This search covered 13 crystals that contain cobalt and sought a Young's modulus of 63.03 GPa, within 7.00 GPa. Each candidate was calculated individually with MACE-MPA-0 using MACE.

Values of the volume per atom from earlier calculations were available for all candidates and are given below.

| candidate | volume per atom (Å³) |
|---|---|
| InFeCo4NiSb (R3m) | 13.056 |
| Ga2CoIr (P4/mmm) | 13.314 |
| CoNi6Pd (P4/mmm) | 11.568 |
| Al6Co2RhRu3 (P2/m) | 12.997 |
| Ta4Co7Cu (C2/m) | 12.810 |
| Co3CuAg2 (P3m1) | 13.698 |
| CoNi2PdSi8 (Cm) | 13.993 |
| FeCoNi2 (Pmm2) | 11.210 |
| Zr2Co3Ni (R-3m) | 13.865 |
| InCoCu (P6_3/mmc) | 14.560 |
| Nb6CoCu (Pm-3) | 16.518 |
| CaCoPdAs2 (I-4m2) | 17.969 |
| ZnAlCo (half-Heusler) | 15.034 |

Candidates were chosen according to earlier findings for crystals that contain cobalt, in which a larger volume per atom mostly accompanied a lower Young's modulus. The search started with InFeCo4NiSb and obtained 112.59 GPa. Since the value exceeded the target, the next candidate was chosen with a larger volume per atom. The calculation for InCoCu (14.560 Å³) yielded 99.31 GPa. This result was too high, so a crystal with a larger volume per atom was taken next: ZnAlCo, with 15.034 Å³, gave 66.66 GPa. This value fell within the tolerance, so the crystal was accepted and the search was concluded.